Finding the pressure that gives SrSnO3 (cubic perovskite) a chosen minimum direct gap

The minimum direct gap of SrSnO3 (cubic perovskite) should come to 2.22 eV, within 0.04 eV. The question is which pressure achieves this. Runs with LDA in ABINIT are used to find out. The crystal structures were relaxed beforehand with r2SCAN. The search is limited to 0, 2.5, 5 and 10 GPa. Runs cannot be made at any other setting.

The search starts at 0 GPa. The result is 2.01 eV.

The first run used the setting at one end of the range. Its value was too low. Only settings on one side remain. The next run uses 2.5 GPa. It gives 2.21 eV.

Result at 2.5 GPa: 2.21 eV. It meets the target. The search needed two runs.